We searched for the biaxial strain in the (001) plane that brought the volume per atom of Sc2Ni3Ru3C2 (P-4m2) to 12.094 Å³, within 0.030 Å³, using r2SCAN calculations performed with the unnamed plane-wave code. The grid of settings comprised -2, -1, 0, +1 and +2 % only.

The first run, at 0 %, gave 12.366 Å³. The result was too high. It is known that stretching a crystal usually gives it more volume. The search therefore moved to −2 %, and this run gave 12.102 Å³. With this result inside the tolerance, the search ended.